Thickness of a film with (100) faces as a means of setting the ionisation energy of GeO2 (rutile)

This study identifies, by calculation, the thickness of a film with (100) faces required for the ionisation energy of GeO2 (rutile) to equal 8.49 eV within 0.02 eV. All runs use PBEsol as implemented in SIESTA. Prior to these calculations, all structures were relaxed using r2SCAN. No settings other than 4.4, 6.6, 8.9 and 11.1 Å were included in the calculations.

At 11.1 Å, the first run returns 8.15 eV.
The starting setting lay at the end of the available range and produced a value that was too low. Only settings on one side are thus admissible, and 6.6 Å, tested next, gives 8.33 eV.
Although the last step approached the target, it fell short, so a run further on, at 4.4 Å, is made. This yields 8.50 eV.
This value meets the target within the tolerance, and no further calculations are required.